**Search over strain along [100] under uniaxial stress for a wanted band gap of Al4In2P5N (Cm)**

It was to be found at which strain along [100] under uniaxial stress the band gap of Al4In2P5N (Cm) comes to 0.272 eV, within 0.006 eV. For this, calculations were run with r2SCAN in VASP. Runs can only be carried out at the following settings: -0.75, 0, +0.75 and +1.5 %.

First, a run at 0 % was made, giving 0.313 eV. Too high a value was obtained, and one run does not show which way to go. A second run at -0.75 % gave 0.353 eV. A straight line through the last two results gives about +0.77 % for the target. The nearest available setting is +0.75 %, which gave 0.271 eV. At +0.75 %, the value of 0.271 eV meets the target. The search took three runs.

Below, each of the runs is listed in the order in which it was done.

```
strain (%)  band gap (eV)
0                   0.313
-0.75               0.353
0.75                0.271
```